Among 13 crystals that contain titanium, we want the one whose formation energy lies within 0.040 eV/atom of -0.933 eV/atom. We calculate the formation energy for one candidate at a time with optB88-vdW, using VASP 6.6.1.

Earlier calculations give the following values of mean nearest-neighbour distance for the candidates:

```
candidate              mean nearest-neighbour distance (Å)
TiIr3 (Cu3Au type)                                  2.7452
Ti2Ta (P3m1)                                        2.7439
TiAlRu2 (Heusler)                                   2.6334
TiAl3 (Cu3Au type)                                  2.8110
TiPtSi (half-Heusler)                               2.5553
Ti2Co3Pt3 (R-3m)                                    2.6712
TiIn (Pmma)                                         2.8934
Ti3Ga (P6_3/mmc)                                    2.7883
Ti3Mo5 (Im-3m)                                      2.7300
TiNbMo2 (Heusler)                                   2.7673
TiAl2W5 (P-4m2)                                     2.5647
TiTaW2 (P4mm)                                       2.7585
CaTiO3 (R3c)                                        1.9778
```

We rely on a trend seen earlier for crystals that contain titanium: where the mean nearest-neighbour distance is larger, the formation energy is mostly higher as well. This helps decide which candidate comes next.

Starting with TiIn, we obtain -0.084 eV/atom. That is above the target, so the next candidate should have a smaller mean nearest-neighbour distance: Ti2Co3Pt3, whose mean nearest-neighbour distance is 2.6712 Å. It gives -0.577 eV/atom. The last two results, joined by a straight line, indicate a mean nearest-neighbour distance of about 2.5107 Å. The next candidate is therefore TiPtSi, whose mean nearest-neighbour distance of 2.5553 Å is closest, and the calculation gives -0.921 eV/atom. That meets the requirement, and this crystal is the one the search was after. The search took three runs.